## Pressure and the mean nearest-neighbour distance of Co3NiSi4 (R3)

The pressure required for Co3NiSi4 (R3) to have a mean nearest-neighbour distance of 2.2951 Å, within a tolerance of 0.0008 Å, is found through a series of r2SCAN calculations in VASP. Runs can be carried out at 0, 1.5, 3 and 6 GPa, and at no other setting.

A first calculation at 0 GPa yields 2.3029 Å. Physical reasoning fixes the next step. The present value is too high, and pressure usually brings the atoms closer together, so the search continues with 1.5 GPa, giving 2.2990 Å. The last two runs, joined by a straight line, point to roughly 3.0 GPa. At 3 GPa, the closest setting that can be used, the result is 2.2952 Å. With the result inside the tolerance, the search is complete after three runs.